Suppose we want the density of Al2InAsP2 (I-4m2) to be 3.714 g/cm³, within 0.007 g/cm³. At which biaxial strain in the (001) plane does this happen? We find out through calculations with GFN1-xTB, run in tblite 0.8.0. Only -3, -1.5, 0, +1.5 and +3 % are available as settings for the runs, and any answer must be chosen from among them.

At 0 %, the starting point of the search, the result is 3.699 g/cm³. Since the result so far is too low and since stretching a crystal usually lowers its density, the sensible next step is −3 %. Running it gives 3.780 g/cm³. With the target enclosed by the results at −3 % and 0 %, we calculate at −1.5 % in between and obtain 3.735 g/cm³. No setting hits the target 3.714 g/cm³ within the tolerance. It lies between the results for −1.5 % and 0 %, two neighbouring settings, and 0 % is the nearer of them, with 3.699 g/cm³. A straight line between those two results would meet the target at about −0.6 %.